This section searches for the biaxial strain in the (0001) plane that gives VN (NiAs type) a mean nearest-neighbour distance of 2.0638 Å, with a tolerance of 0.0010 Å. All runs use PET-OMat-S, as implemented in UPET. The available settings are limited to -3, -2, -1 and 0 %.

A first calculation at -2 % gives 2.0565 Å.

Given that stretching a crystal usually moves its atoms apart and that the present value is too low, the next run uses -1 %. Its result is 2.0645 Å.

With this result inside the tolerance, the search is complete after two runs.

An exact value of 2.0638 Å corresponds, by interpolation between the runs, to about -1.09 %.